**Choosing a crystal with a set electronic permittivity from a group of crystals that contain tantalum**

I wanted to find out which of 17 crystals that contain tantalum had an electronic permittivity of 6.81, within 0.30. The candidates were calculated one at a time with PBEsol in the unnamed code. The table below lists the band gap of each candidate, taken from earlier calculations.

| candidate | band gap (eV) |
|---|---|
| Ba3Ta2O8 (R-3m) | 4.52 |
| NaTaO3 (R3c) | 2.80 |
| Ta2MoO8 (Cmm2) | 1.31 |
| K2TaNbO6 (Imm2) | 1.97 |
| TaZnCdN3 (C2/m) | 1.12 |
| Ba2LaTaO6 (R-3) | 3.69 |
| KLiTa2O6 (Fm-3m) | 2.23 |
| LuTaO4 (Cmc2_1) | 3.54 |
| RbTaO3 (cubic perovskite) | 2.05 |
| LiTaO2 (P6_3/mmc) | 1.91 |
| TaCu3Se2S2 (Cmm2) | 1.64 |
| Na2LiTaSe3S (Cm) | 2.71 |
| KTaO3 (cubic perovskite) | 2.14 |
| Mg2TaAlO6 (Fm-3m) | 1.65 |
| TaIrGe (half-Heusler) | 0.90 |
| TaGaO4 (C2/m) | 4.19 |
| TaNbAg2O6 (R-3) | 1.40 |

The choice was guided by earlier results for crystals that contain tantalum, in which a larger band gap was mostly found together with a lower electronic permittivity.

1. The search began with TaNbAg2O6. Its electronic permittivity came out as 7.68.
2. To bring the value down, a candidate with a larger band gap was needed. The choice was Mg2TaAlO6, at 1.65 eV, and its result was 4.47.
3. To bring the value up, a candidate with a smaller band gap was needed. The choice was TaCu3Se2S2, at 1.64 eV, and its result was 7.02.

This crystal was therefore the one sought, found after three runs.